The aim is to find the share of Al replaced by Ga at which Al3InO6 (R3) has an elastic constant C33 of 294 GPa, to within 3 GPa. I use PBE in the unnamed code. Runs are available at 0, 33.3, 66.7 and 100 % and at no other settings.

Run one, at 100 %: 273 GPa. My first run used the setting at one end of the range, and its result came out too low. That leaves only settings on one side, so I ran 66.7 % next, which gives 296 GPa. That is within the tolerance, so the search ends here. I estimate by interpolation that exactly 294 GPa corresponds to about 69.6 %.